Our question is simple to state: what biaxial strain in the (0001) plane brings the mean nearest-neighbour distance of Sc6InN7 (R-3m) to 2.299 Å, to within 0.003 Å? Calculations with PET-MAD-S 1.6 in UPET 0.3.1 will tell us. Runs are available at 0, +1.5, +3 and +4.5 % and at no other settings.

Our starting point is 0 %, which gives 2.246 Å. Our current value is too low. Because stretching a crystal usually moves its atoms apart, the next run uses +3 %, and the result is 2.282 Å.

The straight line through our last two points crosses the target near +4.4 %. Running at +4.5 %, the closest setting, gives 2.300 Å. That result is close enough to 2.299 Å, and we can stop.